At what share of Bi replaced by Sb does Sn2Bi2O7 (Fd-3m) have a Poisson's ratio of 0.324, within 0.001? This is determined by calculation, using SevenNet-0 in SevenNet. Only the settings 25, 50, 75 and 100 % are available for calculation.

We began at 25 %, which gives 0.313. Because the first setting was at the edge of the range and its value was too low, the remaining settings all lie in one direction. 75 % follows and returns 0.319. Moving the right way, but not far enough: the search continued to 100 %, giving 0.324. That lies within tolerance, and no further runs are needed.

A complete record of the runs, in order of execution, is given in the table below.

```
share replaced (%)	Poisson's ratio
25	0.313
75	0.319
100	0.324
```